# Screening of crystals that contain zirconium by minimum direct gap

This section describes a search among 11 crystals that contain zirconium for a minimum direct gap of 0.583 eV, with a tolerance of 0.090 eV. Calculations are performed with LDA in Quantum ESPRESSO, one candidate at a time. Below, each candidate is listed with its formation energy from earlier calculations.

| candidate | structure | formation energy (eV/atom) |
|---|---|---|
| BaZrSeO2 | P4/mmm | -2.7465 |
| Zr2GeO6 | Immm | -2.9481 |
| ZrTiGe2O6 | I4mm | -2.5234 |
| BaZr2PbO6 | Amm2 | -3.2328 |
| ZrSiC2 | P6_3mc | 0.0075 |
| ZrGeO4 | Pmmn | -2.6930 |
| BaSrZr2O6 | Fm-3m | -3.6354 |
| ZrTiSn2O6 | P4mm | -2.6749 |
| ZrSiO4 | Cmmm | -3.2609 |
| Sr2ZrTiO6 | I4/m | -3.6234 |
| Sr2ZrTiO6 | P4mm | -3.5818 |

For crystals that contain zirconium, it is known from earlier results that a higher formation energy is mostly accompanied by a smaller minimum direct gap. This trend is used to select the next candidate.

As the first candidate, BaSrZr2O6 is calculated, and its minimum direct gap comes out as 3.247 eV.

The last result exceeds the target. A candidate with a higher formation energy is therefore calculated: ZrSiC2 (0.0075 eV/atom), which yields 0.605 eV.

The search ends here, since this crystal reaches the target of 0.583 eV within the tolerance after two runs.